The task is to find, among 12 crystals of space group I4/mmm, a crystal whose formation energy is -1.7048 eV/atom, within 0.1000 eV/atom. Each candidate is calculated in turn with SevenNet-l3i5 as implemented in SevenNet 0.13.0.

The mean nearest-neighbour distance of each candidate is known from earlier calculations and is listed in the following table.

| candidate | mean nearest-neighbour distance (Å) |
|---|---|
| Ni3Cu | 2.494 |
| Cd4CI4 | 2.829 |
| Cd4CF4 | 2.325 |
| Ba2SnO4 | 2.264 |
| Cr2In | 2.545 |
| Al3Mo | 2.693 |
| Sr2Ti2P2OF2 | 2.378 |
| Ca2ZrO4 | 2.111 |
| MgZn2O3 | 2.148 |
| KFe2As2 | 2.562 |
| PtRhRu2 | 2.722 |
| Sr3Zr2O7 | 2.222 |

Among crystals of space group I4/mmm, a larger mean nearest-neighbour distance has mostly gone together with a higher formation energy in earlier results, and the choice of candidates is guided by this.

The search begins with Al3Mo. Its formation energy is -0.3766 eV/atom. The result lies above the target. Moving to a smaller mean nearest-neighbour distance, we calculate Ni3Cu (mean nearest-neighbour distance 2.494 Å) and find 0.0325 eV/atom. The result for Ni3Cu moved away from the target, against the rule of thumb, so the mean nearest-neighbour distance is not all that counts. The search continues. Since the result is too high, the next candidate should have a smaller mean nearest-neighbour distance. We choose MgZn2O3, with 2.148 Å, and obtain -1.7678 eV/atom. No further crystals need to be examined, since this one meets the target within the tolerance.